Which of the crystals of space group I-42m that contain sulfur has the density we want

Here we have 11 crystals of space group I-42m that contain sulfur, and we want the one whose density is 4.14 g/cm³, within 0.10 g/cm³. We'll compute density candidate by candidate with PET-OMat-S in UPET 0.3.1. We start from the mean atomic mass of each candidate, which is already known:

<table>
<tr><th>candidate</th><th>mean atomic mass (u)</th></tr>
<tr><td>HfTi3S8</td><td>48.21</td></tr>
<tr><td>Li2Cu2SnS4</td><td>43.10</td></tr>
<tr><td>NiCu2SnS4</td><td>54.09</td></tr>
<tr><td>AlAuHg2S4</td><td>94.17</td></tr>
<tr><td>Na2FeSnS4</td><td>43.60</td></tr>
<tr><td>Li2TiCu2S4</td><td>35.23</td></tr>
<tr><td>Cu2HgSnS4</td><td>71.83</td></tr>
<tr><td>LiGa2CuS4</td><td>42.27</td></tr>
<tr><td>Zr3HfS8</td><td>59.05</td></tr>
<tr><td>AlAgHg2S4</td><td>83.03</td></tr>
<tr><td>ZnAu2SnS4</td><td>88.28</td></tr>
</table>

Looking at earlier results for crystals of space group I-42m that contain sulfur, we see that a higher mean atomic mass usually comes with a higher density. That tells us where to look.

1. Starting with AlAuHg2S4, the result is 6.52 g/cm³.
2. Since the result is above the target, we pick NiCu2SnS4 with its lower mean atomic mass of 54.09 u. That gives 4.66 g/cm³.
3. A straight line through the last two results puts the target at a mean atomic mass of about 42.88 u. The closest remaining candidate is Li2Cu2SnS4, at 43.10 u, and it gives 3.58 g/cm³.
4. From a straight line through the last two results, the target sits at about 48.80 u in mean atomic mass. Nearest of the remaining candidates is HfTi3S8 (48.21 u), which gives 4.17 g/cm³.

This one meets the target of 4.14 g/cm³ within the tolerance, which makes it the crystal we were after.